How a crystal with a target band gap is picked out from crystals that contain silicon

The task is to find which of 14 crystals that contain silicon has a band gap of 5.16 eV, within 0.20 eV. For this, the band gap of one candidate after another is calculated with r2SCAN+D3(BJ), using GPAW. The crystal structures used here had been relaxed beforehand with a different method, PBE.

The table below gives the known mean atomic mass of all candidates.

```
candidate    structure  mean atomic mass (u)
Si2GeO6           C222                    25
SiGeN2O           P2_1                    29
SiGeSnO6            P1                    35
ZnSiN2          Pna2_1                    30
SiPbC2            P3m1                    65
Si4GeSnP8           Pm                    39
Al3SiB5           Amm2                    18
Ba3Al3SiGe2        R32                    74
SnSiO4            Cmmm                    35
Si2GeO6             C2                    25
SiO2               R32                    20
Si3P4            I-43d                    30
Si3N4            I-43d                    20
SiTeO4            Cmmm                    37
```

From earlier results it is known that, for crystals that contain silicon, the band gap is mostly smaller when the mean atomic mass is higher. This rule, which is limited to crystals that contain silicon, is followed here.

A value of 4.22 eV is obtained for SiGeN2O, the first candidate.

This result is too low, so a crystal with a lower mean atomic mass is chosen next: Si2GeO6 (C222), whose mean atomic mass is 25 u. It gives 5.19 eV.

The target, 5.16 eV, is met within the tolerance, so the search ends with this crystal after two runs.